The task was to find the strain along [001] under uniaxial stress that brought the uniaxial stress of AgNbO3 (Cmcm) to -3.2 GPa, within 0.3 GPa. Calculations were done with PBEsol in VASP. Only the settings -1, -0.5, +0.5 and +1 % were accessible to the calculations.

The search began at -0.5 %, with a result of -1.5 GPa. So far the value had been too high. As more stretching needs more tensile stress, the search continued at -1 %, where the result was -3.0 GPa. This met the target of -3.2 GPa within the tolerance after two runs in total.